I searched for the share of Br replaced by I that gives K2PtBr4 (P4/mmm) a mean nearest-neighbour distance of 2.799 Å, accepting a deviation of 0.009 Å. All runs used MACE-MPA-0+D3(BJ) with MACE. Runs are possible at 0, 25, 50, 75 and 100 % and at no other settings.

At 50 %, the calculation gives 2.770 Å. That is too low, and a single run does not show which way to go, so the next run was at 0 %. It gave 2.739 Å.

Linearly, the target would be reached at about 97 %. The nearest setting available is 100 %, and it yields 2.923 Å. The target lies between the results at 50 % and 100 %, so the next run was at 75 %, between the two. It gave 2.799 Å. With the result inside the tolerance, the search stops at this point.